GPAW calculations with PBEsol guide the search. The target is a volume per atom of 23.433 Å³ for Ca5Ga2As6 (Pbam), within 0.040 Å³. We vary the pressure. Only a fixed set of settings is available: 0, 0.5, 1 and 2 GPa.

We start at 0.5 GPa. The result is 23.197 Å³.

Our current result is too low. Because pressure lowers the volume per atom, we choose 0 GPa next. That run gives 23.410 Å³. This meets the target of 23.433 Å³. The search ends.